The aim was to find the share of Al replaced by Si that brings the lattice parameter a of Al6NiAg2Pt (Cm) to 12.5240 Å, within a tolerance of 0.0060 Å, on the basis of LDA calculations carried out in VASP 6.6.1. Runs can be carried out only at 0, 5.56, 8.33 and 16.67 %, with no intermediate settings.

We began at 8.33 %, which yields 12.4457 Å. This falls below the target, so a second run at 16.67 % was needed to see which way to proceed, and it gives 12.3992 Å. The last step went in the wrong direction, so the next run was made on the other side, at 5.56 %, giving 12.5049 Å.

Moving in the same direction to 0 %, since the last step had not gone far enough, we find 12.5259 Å. Since this is within the tolerance, the search is complete after four runs. An exact value of 12.5240 Å would correspond, by interpolation, to about 0.50 %.